The aim is to find the biaxial strain in the (110) plane at which NaBiSeS (I4_1md) has a mean nearest-neighbour distance of 2.856 Å, to within 0.001 Å. The runs use PBE in VASP. Keep in mind that runs are restricted to -1.5, -1, -0.5 and 0 %.

A first run at 0 % comes out at 2.860 Å. The value so far is too high. Since stretching a crystal usually moves its atoms apart, the next setting to try is -1 %. It gives 2.852 Å. The last two runs, joined by a straight line, point to about -0.50 %. So the next run is at -0.5 %, the nearest setting available, and it gives 2.856 Å. This meets the target, and we stop.